Which biaxial strain in the (110) plane gives ZrCoBi (half-Heusler) a volume per atom of 20.40 Å³, within 0.05 Å³? Runs with r2SCAN in VASP settle the question. Calculations are available only at the following settings: 0, +1.5, +3 and +4.5 %.

At +1.5 %, the first run yields 20.07 Å³. Because stretching a crystal usually gives it more volume and the value so far is too low, +4.5 % is the setting to try next. It gives 20.79 Å³. Drawing a straight line through the last two results puts the target near +2.9 %. At +3 %, the nearest setting, the value is 20.43 Å³. The value falls inside the tolerance around the target, 20.40 Å³, and the search ends.